Which of 8 crystals of space group P-1 comes to a formation energy of -0.3796 eV/atom, give or take 0.0700 eV/atom? To find out, r2SCAN calculations in GPAW are run for one candidate at a time.

Earlier calculations give the volume per atom of each candidate, as listed in the table below.

| candidate | volume per atom (Å³) |
|---|---|
| Zn2PHSe5 | 25.353 |
| NaAs3H2O9 | 11.694 |
| ZrTiSi4 | 15.604 |
| Zn2PHO5 | 10.816 |
| SiGe2SnO8 | 9.576 |
| RbIn2AgBr8 | 31.571 |
| AlCu | 13.779 |
| HfSiGePbO8 | 10.844 |

Within crystals of space group P-1, previous results suggest that a larger volume per atom usually comes with a higher formation energy, so the volume per atom serves as a guide. Starting with Zn2PHO5, the calculation gives -1.8805 eV/atom. That is too low, so a crystal with a larger volume per atom is chosen next: Zn2PHSe5, whose volume per atom is 25.353 Å³. It gives -0.3512 eV/atom. With this the result falls inside the tolerance, which identifies the crystal that was looked for.